**Search over share of F replaced by H for a set mean nearest-neighbour distance of MgF2 (rutile)**

Target: a mean nearest-neighbour distance of 1.9599 Å for MgF2 (rutile), within 0.0030 Å. To get there, the share of F replaced by H is changed and each run is calculated in VASP with PBEsol. Calculations are limited to 0, 37.5, 62.5, 75 and 100 %.

Beginning with 0 %, the value comes out at 1.9837 Å.

With the first run at the end of the range and the result too high, the search can only go one way. 62.5 % comes next and gives 1.9486 Å.

Straight-line estimate: 42 %. The run at 37.5 %, nearest to it, yields 1.9608 Å.

Target reached, and the search ends after three runs.